Among 13 crystals that contain barium, the aim is to find one with a mean nearest-neighbour distance of 2.94 Å, within 0.02 Å, calculating one candidate at a time with MS1 in VASP 6.6.1.

The mean atomic mass is already known for every candidate and is listed below.

```
candidate      structure  mean atomic mass (u)
Ba3Tl2O6          I4/mmm                  83.3
Ba2ZrO4           I4/mmm                  61.4
BaZnO2              Cmcm                  58.7
Ba4ZrHfTi2O12     I4/mmm                  55.3
Ba3Ga2O6          I4/mmm                  58.9
Ba2HfTiO6         P4/mmm                  59.7
Ba3In2O6          I4/mmm                  67.1
BaSi2          CdI2 type                  64.5
BaCuSb          P6_3/mmc                 107.5
Ba2SnO4           I4/mmm                  65.3
Ba2ZrTiO6         P4/mmm                  51.0
BaSrZn2O4           Amm2                  52.5
BaSrBi2O6             Cm                  73.9
```

Within crystals that contain barium, earlier results show that the mean nearest-neighbour distance is mostly larger where the mean atomic mass is higher. This tendency guides the selection.

First, Ba2HfTiO6 is calculated, giving a mean nearest-neighbour distance of 2.18 Å. Next comes BaCuSb, chosen for its higher mean atomic mass of 107.5 u because the last result was too low, and it yields 2.95 Å. This crystal is therefore the one that was sought.